# Finding the share of Se replaced by S at which Ge2Sb2Se5 (Cm) reached the lattice parameter b we wanted

We used VASP 6.6.1 with LDA to work out which share of Se replaced by S gave Ge2Sb2Se5 (Cm) a lattice parameter b of 5.47 Å, allowing 0.01 Å either way. Only the settings 0, 40, 60, 80 and 100 % are admissible for the calculations.

We started at 0 % and got 5.60 Å.

That first run, at the outermost setting, gave a value that was too high. Nothing lay past it, so we went the other way to 60 %, and the result was 5.47 Å.

That fell inside the tolerance, and we were done after two runs.